Out of 10 crystals that contain aluminium, which one comes to a minimum direct gap of 2.977 eV, within 0.100 eV? We check the candidates one after another with LDA in Quantum ESPRESSO. The atomic positions and cell shapes come from an earlier relaxation with rev-vdW-DF2.

Each candidate's mean atomic mass is known in advance, as the table shows:

| candidate | mean atomic mass (u) |
|---|---|
| LiAlO2 (P4mm) | 16 |
| AlB5N6 (Amm2) | 14 |
| AlBN2 (C2/m) | 16 |
| AlB3P2N2 (P3m1) | 19 |
| AlB5As6 (Pm) | 44 |
| Al3B3PN5 (P3m1) | 18 |
| AlB5P6 (Pm) | 22 |
| AlB2N3 (Cmcm) | 15 |
| AlN (P6_3/mmc) | 20 |
| AlB3N4 (P-6m2) | 14 |

Earlier results for crystals that contain aluminium offer a useful guide: those with a higher mean atomic mass mostly have a smaller minimum direct gap.

1. First up is AlB3P2N2, and its minimum direct gap is 0.618 eV.
2. That is too low, so the next pick has a lower mean atomic mass: AlB5N6, at 14 u. It gives 2.960 eV.

That matches the target of 2.977 eV, so this crystal is the one the search was after.